The question is which of 14 crystals of space group P6_3/mmc comes within 0.03 Å of a mean nearest-neighbour distance of 1.93 Å. Calculations with PBEsol in the unnamed code check one candidate at a time.

The following list shows the mean atomic mass, known for all candidates.

| candidate | mean atomic mass (u) |
|---|---|
| ScInS2 | 55.97 |
| HfNbN2 | 74.85 |
| Nb2RuC | 74.72 |
| Sr3Ca | 75.73 |
| Mg3ZnAg2 | 59.01 |
| Mg2AlInO5 | 30.05 |
| CsCaBr3 | 82.54 |
| NaTaO2 | 58.98 |
| InTlS2 | 95.83 |
| CdCuSi | 68.01 |
| Ta3SiC2 | 99.16 |
| AlSn | 72.85 |
| Au3Sn | 177.41 |
| ZrRe2 | 154.55 |

Earlier results for crystals of space group P6_3/mmc show a trend: the mean atomic masses and mean nearest-neighbour distances mostly rise together. This trend steers the choice of the next candidate.

For NaTaO2, the first candidate, the calculation gives 2.19 Å. Since the value is too high, we choose Mg2AlInO5, whose mean atomic mass is lower at 30.05 u. Its result is 1.95 Å. This crystal meets the target of 1.93 Å. The search ends after two runs.